Out of 11 crystals of four elements we seek one whose Debye temperature is 518.09 K to within 20.00 K, computing the Debye temperature for one candidate at a time with MACE-MPA-0 in MACE.

The table below summarises the mean nearest-neighbour distance for each candidate, taken from earlier calculations.

```json
[
  {"candidate": "MgZn2Te2Se", "structure": "Cm", "mean nearest-neighbour distance (Å)": 2.609},
  {"candidate": "BaSr2Hf3O9", "structure": "P4/mmm", "mean nearest-neighbour distance (Å)": 2.244},
  {"candidate": "Y2GeSnO7", "structure": "Cm", "mean nearest-neighbour distance (Å)": 1.921},
  {"candidate": "K2NbSbO6", "structure": "Fm-3m", "mean nearest-neighbour distance (Å)": 2.181},
  {"candidate": "MnMoAsP", "structure": "P3m1", "mean nearest-neighbour distance (Å)": 2.366},
  {"candidate": "Mg2Zn2TeSe3", "structure": "R3m", "mean nearest-neighbour distance (Å)": 2.567},
  {"candidate": "La2NiSiO6", "structure": "P4/mmm", "mean nearest-neighbour distance (Å)": 2.001},
  {"candidate": "Sr2HfPbO6", "structure": "P4/m", "mean nearest-neighbour distance (Å)": 2.204},
  {"candidate": "MnZnAlCu", "structure": "P4mm", "mean nearest-neighbour distance (Å)": 2.600},
  {"candidate": "ZrSiSn2O8", "structure": "Cmm2", "mean nearest-neighbour distance (Å)": 1.925},
  {"candidate": "Zr2TiMoSi4", "structure": "Pm", "mean nearest-neighbour distance (Å)": 2.524}
]
```

The choice of candidates is guided by a trend seen in earlier results for crystals of four elements: where the mean nearest-neighbour distance is larger, the Debye temperature is mostly lower.

Starting with K2NbSbO6, the calculated Debye temperature is 655.34 K. The value is too high. We move to a larger mean nearest-neighbour distance and take MnMoAsP (2.366 Å), which gives 498.54 K. With this the search is complete. This crystal meets the target of 518.09 K within the tolerance.